This search looks for the share of Se replaced by As at which VTl3Se4 (I-43m) has a maximum gap near the Fermi level of 1.5 eV, within 0.1 eV. Each run uses PBEsol in VASP 6.6.1. Runs are available only at 0, 6.25, 12.5 and 25 %.

Run one is at 25 % and gives 0.3 eV. The starting setting was the most extreme one available. Its value fell short of the target. Settings on the far side do not exist, so the search moved the other way. With 6.25 %, the value is 1.1 eV. The last change helped, but not enough. The next setting is 0 %. There the value is 1.5 eV. No further runs are needed. The tolerance is met.